Using the unnamed code with r2SCAN+D4, we calculate the mean nearest-neighbour distance of 10 crystals that contain aluminium one at a time until one comes within 0.03 Å of 2.54 Å. The mean atomic mass is already known for each candidate and is listed below.

| candidate | structure | mean atomic mass (u) |
|---|---|---|
| GaAlP2 | R3m | 40 |
| Al4CN2O | I-42m | 20 |
| AlInSbAs | P3m1 | 85 |
| AlB2P3 | P-6m2 | 24 |
| Al2In3Sb5 | I-4m2 | 101 |
| GaAlP2 | I-42d | 40 |
| GaAlP2 | P3m1 | 40 |
| AlGa4InN6 | R3 | 42 |
| Al2InBi2As | Cm | 110 |
| AlInSe2 | Cm | 75 |

For crystals that contain aluminium, a higher mean atomic mass has mostly gone along with a larger mean nearest-neighbour distance in earlier results. That trend guides which candidate to try. Our first calculation, for GaAlP2 (I-42d), yields 2.36 Å. The last result is too low, which points to a crystal with a higher mean atomic mass. For AlInSe2, with 75 u, we get 2.49 Å. The last two results, joined by a straight line, suggest a mean atomic mass of about 88 u. The closest remaining match is AlInSbAs, with 85 u, giving 2.56 Å. With 2.56 Å, AlInSbAs reaches the target of 2.54 Å, after three runs.